Using VASP with PBEsol, I determine at which biaxial strain in its plane the film height of ZrSeS (single layer) is 2.92 Å, to within 0.01 Å. The protocol allows runs at 0, +1, +2 and +3 % and at no other settings.

At 0 %, the first calculation yields 3.03 Å. Because the starting setting was already at the edge of the range and its result was too high, the search can only move in one direction. I take +2 % and obtain 2.96 Å.

The linear estimate from the last two runs is about +3.1 %. The closest setting is +3 %. It gives 2.92 Å. The result lies within the tolerance. I end the search after three runs.